In this example we had 11 crystals that contain lanthanum and wanted to find one with an effective hole mass of 0.40 mₑ, within 0.06 mₑ. We calculated the effective hole mass with PBEsol in Quantum ESPRESSO, one candidate at a time. We began by looking up the minimum direct gap of each candidate, which earlier calculations had already provided. These values are collected here.

| candidate | structure | minimum direct gap (eV) |
|---|---|---|
| RbLaMg4As4 | P2/m | 0.93 |
| La3Y3TaNbO14 | P1 | 3.34 |
| La2ScAlSe6 | Fm-3m | 0.70 |
| La2YAl3O9 | Cmmm | 3.43 |
| LaCuSeO | P4/nmm | 1.44 |
| LaTiNO2 | Pmma | 0.74 |
| LaScB2O6 | R-3 | 4.77 |
| La2Si2O7 | P2_1/m | 4.95 |
| SrLa2P2Cl2 | Cc | 1.06 |
| LaSc5GaN7 | Cm | 0.80 |
| LaScNb2O8 | I-4 | 3.58 |

From earlier results we knew that, for crystals that contain lanthanum, the effective hole mass mostly rose with the minimum direct gap. So when we needed a larger effective hole mass, we looked at candidates with a larger minimum direct gap. We started with SrLa2P2Cl2. Its effective hole mass was 0.68 mₑ. Since the value was too high, the next candidate needed a smaller minimum direct gap. We took La2ScAlSe6 (0.70 eV), which gave 0.37 mₑ. This crystal met the target of 0.40 mₑ within the tolerance, so we stopped.